The aim is to find the biaxial strain in the (001) plane at which NbVP2 (Imm2) has a volume per atom of 14.356 Å³, to within 0.030 Å³. The runs use PBE in CP2K 2026.2. The choice is limited to -4.5, -3, -1.5 and 0 %. Settings in between can't be run.

The first run, at −4.5 %, gives 14.167 Å³.

The value so far is too low. Since stretching a crystal usually gives it more volume, the next setting to try is −3 %. It gives 14.357 Å³.

That is within the tolerance, so the search stops here.